The question is which biaxial strain in the (001) plane gives Al3GaIn2N6 (Cm) a minimum direct gap of 3.31 eV, within 0.01 eV. Runs at several settings with PBE0@PBE in GPAW 26.7.0 answer it. Before these calculations, all structures were relaxed with PBE. For reference, the available settings are -3.6, -2.4, -1.2 and 0 %, and no others.

The first run, at −3.6 %, gives 3.41 eV.
A value above the target at the outermost setting leaves settings on one side only. The next, −2.4 %, yields 3.39 eV.
The target is still ahead in the same direction. A run at −1.2 % gives 3.35 eV.
A linear estimate from the last two runs puts the target near 0.0 %. The closest setting that can be used is 0 %, and it gives 3.30 eV.
That is close enough to the target of 3.31 eV, and the search stops here.

The following table gathers these runs in the sequence in which they were performed.

| strain (%) | minimum direct gap (eV) |
|---|---|
| −3.6 | 3.41 |
| −2.4 | 3.39 |
| −1.2 | 3.35 |
| 0 | 3.30 |